### Young's modulus screening of crystals of three elements against a target value

Using MACE 0.3.16 with MACE-MPA-0+D3(BJ), the Young's modulus is calculated for candidates from 9 crystals of three elements, one at a time, until one reaches 56.4 GPa within 7.0 GPa. The mean nearest-neighbour distance of each candidate is known from earlier calculations and is listed below.

| candidate | mean nearest-neighbour distance (Å) |
|---|---|
| AlGa2N3 (P3m1) | 1.92 |
| MgZnBr4 (P2/m) | 2.64 |
| ZrGeO4 (P-42_1m) | 1.95 |
| AlGa2As3 (P3m1) | 2.45 |
| Al2In3As5 (Cm) | 2.53 |
| W4MoS10 (Cm) | 2.41 |
| Ga2BP3 (Imm2) | 2.11 |
| Ga2CdO4 (spinel) | 2.04 |
| Lu3NbO7 (Cmcm) | 2.07 |

For crystals of three elements, previous results indicate that the Young's modulus is mostly lower where the mean nearest-neighbour distance is larger, and the search makes use of this.

Starting with W4MoS10 gives a Young's modulus of 97.0 GPa.

With the value above the target, a candidate with a larger mean nearest-neighbour distance is needed, and Al2In3As5 (2.53 Å) gives 66.0 GPa.

A straight line through the two most recent results gives an estimated mean nearest-neighbour distance of 2.57 Å for the target. MgZnBr4, whose mean nearest-neighbour distance of 2.64 Å is the nearest available, gives 33.5 GPa.

No crystal meeting the requirement was identified. The results gathered so far, together with the selection rule, indicate a mean nearest-neighbour distance in the range 2.53 Å to 2.64 Å. There is no untried candidate in that range. Of the crystals examined, Al2In3As5 came nearest, at 66.0 GPa.